# Finding the share of Ge replaced by Si at which GePbCl6 (P312) reaches a set volume per atom

Question: which share of Ge replaced by Si gives GePbCl6 (P312) a volume per atom of 31.207 Å³, within 0.040 Å³? It is answered by runs with MACE-MPA-0+D3(BJ) in MACE 0.3.16. Only the following settings are available: 0, 33.3, 66.7 and 100 %.

To begin, 33.3 % is tried, giving 31.418 Å³. Since the value is too high and a single run gives no direction, a second run follows at 66.7 %, with 31.184 Å³. With 31.184 Å³ at 66.7 %, the target of 31.207 Å³ is met after two runs. Between the runs, an interpolation gives about 63.4 % for exactly 31.207 Å³.